The question was which share of Al replaced by In brings the lattice parameter a of AlSb (zinc blende) to 6.19 Å, give or take 0.02 Å. I answered it with PET-OMAD-S runs in UPET 0.3.1. We can only run it at 0, 25, 50, 75 and 100 %.

At 75 %, the result was 6.42 Å. The value was too high. With one point I didn't know the direction, so I tried 100 %. That gave 6.52 Å. From the last two runs, a linear estimate gives roughly 17 %. So I ran 25 %, the nearest setting. That gave 6.24 Å. A linear estimate from the last two runs puts the target near 12 %. I used 0 %, the closest setting available. The result was 6.16 Å. Neither 0 % nor 25 % is within the tolerance, though 6.19 Å lies between their results. They are neighbours, so nothing is left to try. The nearer one is 0 %, at 6.16 Å. A linear estimate gives about 9 %.